For MgAu (CsCl type), the question is which share of Au replaced by Li brings the density of states near the Fermi level to 0.412 states/eV per atom, within 0.007 states/eV per atom. Runs with PBEsol in FLEUR settle it. Only a discrete set of settings can be examined here, namely 0, 33.3, 66.7 and 100 %.

The search starts at 33.3 %, where the calculation gives 0.285 states/eV per atom. Too low, then. To learn which way the value moves, a second run is made at 0 %, yielding 0.280 states/eV per atom. The result moved away from the target, so the next run lies on the opposite side, at 66.7 %. It gives 0.342 states/eV per atom. This is closer, but not yet close enough. Going further in the same direction, to 100 %, we obtain 0.416 states/eV per atom. That is within the tolerance, and the search stops here.